Target: a density of 7.92 g/cm³ for PbTe (rock salt), within 0.01 g/cm³, reached by adjusting the strain along [001] under uniaxial stress. Method: PBE, in VASP. We can perform runs at -2, -1, 0, +1 and +2 %, but at no other settings.

The first run, at 0 %, gives 7.84 g/cm³. Because stretching a crystal usually lowers its density, a result that is too low tells us which side to search next. The protocol takes −2 % and obtains 7.99 g/cm³. Assuming a straight-line dependence through the last two runs, the target would be met at about −1.1 %. At −1 %, the nearest available setting, the result is 7.92 g/cm³. The deviation from the target is now within the tolerance. The search therefore ends after three runs.